**Reaching a wanted strain normal to the plane in IrRu3 (Pmm2) by adjusting the biaxial strain in the (010) plane**

Using r2SCAN in VASP 6.6.1, we search for the biaxial strain in the (010) plane at which the strain normal to the plane of IrRu3 (Pmm2) equals -0.8 % to within 0.1 %. In answering this, we are restricted to the settings at which a run can be made, namely -1.5, -0.75, +0.75 and +1.5 %.

At -1.5 %, the first calculation gives a value of 0.8 %.

So far the result is too high. Physics tells us that a crystal that is stretched in a plane usually gets thinner across it, and following that hint we move to -0.75 %, where the value comes out at 0.4 %.

A straight line through the last two runs reaches the target at about +1.50 %. The nearest available setting is +1.5 %, which gives -0.8 %.

Since this is within the tolerance of the target, the search ends at this point.